### Finding the strain along [0001] under uniaxial stress that gives ZrSi3O8 (P3) a chosen band gap

At which strain along [0001] under uniaxial stress does the band gap of ZrSi3O8 (P3) reach 8.77 eV, within 0.01 eV? Calculations with GLLB-SC in GPAW 26.7.0 answer this. Before the calculations, all structures were relaxed with r2SCAN. Runs can be made at -0.8, 0, +0.8 and +1.6 % only.

The first run, at 0 %, gives 8.94 eV. The value is above the target. The direction is not yet known, so a second run follows at −0.8 %. The result is 9.02 eV.

A linear estimate from the last two runs puts the target near +1.70 %. The closest setting is +1.6 %, which gives 8.77 eV. The result lies within the tolerance. No further runs were needed.